Among 13 crystals that contain niobium, we look for a Young's modulus of 180.1 GPa. A deviation of up to 10.0 GPa is accepted. Candidates are calculated one by one with MACE-MPA-0, using MACE.

The table lists the volume per atom for each candidate. These values come from earlier calculations.

| candidate | structure | volume per atom (Å³) |
|---|---|---|
| NbReGe4 | C2/m | 15.589 |
| TiNbRh4 | F-43m | 15.504 |
| NbAl6W | Cmmm | 14.865 |
| TaNb2W2 | I4/mmm | 17.318 |
| TaNb3C4 | Pm-3m | 11.364 |
| NbAlO4 | C2/m | 12.309 |
| NbC | rock salt | 11.408 |
| Nb2MnSi6 | C222 | 13.807 |
| HfNbC2 | Imma | 11.943 |
| NaNbO3 | R-3 | 13.525 |
| NbReSi2Ge2 | Cm | 14.492 |
| Sr2ZrNbO6 | P4/m | 13.958 |
| NbP2 | I4/mmm | 14.291 |

In crystals that contain niobium, volume per atom and Young's modulus mostly move in opposite directions: a larger volume per atom goes with a lower Young's modulus. Earlier results show this, and we use it here. The search begins with NbReGe4, which gives 234.6 GPa. The result is above the target. Next: a crystal with a larger volume per atom, namely TaNb2W2 (17.318 Å³). Result: 184.4 GPa. This crystal meets the target of 180.1 GPa. The search ends after two runs.